**Sc3AlInN5 (R3m): biaxial strain in the (10-10) plane required for a given strain normal to the plane**

Calculations with PBEsol in VASP are used to find the biaxial strain in the (10-10) plane at which the strain normal to the plane of Sc3AlInN5 (R3m) equals 0.45 % to within 0.09 %. The available settings are limited to -1.5, -0.75, +0.75 and +1.5 %, and no runs are possible in between.

The initial calculation is made at -1.5 % and returns 0.93 %. The result so far is too high, and a crystal that is stretched in a plane usually gets thinner across it. On that basis the search continues with +0.75 %, which returns -0.44 %.

The last two runs, joined by a straight line, point to roughly -0.71 %. Run at -0.75 %: 0.45 %. This is within tolerance of the target, and the search ends.